We vary the strain along [1-100] under uniaxial stress for Sc4Al2InN7 (R3m). The goal is a volume per atom of 10.97 Å³, within 0.01 Å³. The calculations use PBE in VASP 6.6.1. The runs are limited to -0.75, 0, +0.75 and +1.5 %.

We start at 0 %. The result is 10.88 Å³.

The last result was too low. The next step follows from the fact that stretching a crystal usually gives it more volume. We therefore try +1.5 %. The run gives 10.97 Å³.

The target of 10.97 Å³ is met at +1.5 %, with 10.97 Å³. In total we made two runs.